The minimum direct gap of crystals of three elements and how to select by it

Using TPSS calculations in VASP 6.6.1, one crystal at a time, we look among 9 crystals of three elements for a minimum direct gap of 0.665 eV, within 0.080 eV. We start from structures that had already been relaxed with PBEsol.

We begin with the mean atomic mass, already known for each candidate and collected in the table.

```
candidate         mean atomic mass (u)
AlHO2 (Pnma)                        15
MgZn3O4 (P4/mmm)                    36
ScGaN2 (P3m1)                       36
ZrSiO4 (P2_1)                       31
Zn3CdTe4 (P-43m)                   102
Pb4TeSe3 (R-3m)                    149
K2PdF4 (P4/mmm)                     37
CaZn2As2 (P-3m1)                    64
CaZn2P2 (P-3m1)                     47
```

Earlier results for crystals of three elements show that mean atomic mass and minimum direct gap mostly move in opposite directions, so that a higher mean atomic mass tends to go with a smaller value of minimum direct gap. We use this to guide the choice among the candidates.

For ScGaN2, our first candidate, the result is 2.312 eV.

Since the result is too high, we choose CaZn2As2, whose mean atomic mass of 64 u is higher. The calculation gives 0.609 eV.

With this result the search ends, since the crystal matches the target of 0.665 eV.